Reaching a target lattice parameter c in Ga2O3 (R-3c) by adjusting the share of Ga replaced by Al

We seek the share of Ga replaced by Al at which Ga2O3 (R-3c) has a lattice parameter c of 13.453 Å, to within 0.020 Å. The answer comes from PET-MAD-S 1.6 calculations run in UPET. The accessible settings are limited to 0, 25, 50, 75 and 100 %.

At 100 %, the first calculation gives 12.993 Å. The first run used an extreme setting, and its value was too low. Only settings on one side therefore remain. The next run uses 50 %. It gives 13.194 Å. The right direction is now known, but more is needed. The next run at 0 % gives 13.454 Å. This result is within the tolerance. No further run is needed. Between the runs, the value would equal 13.453 Å at roughly 0.2 %.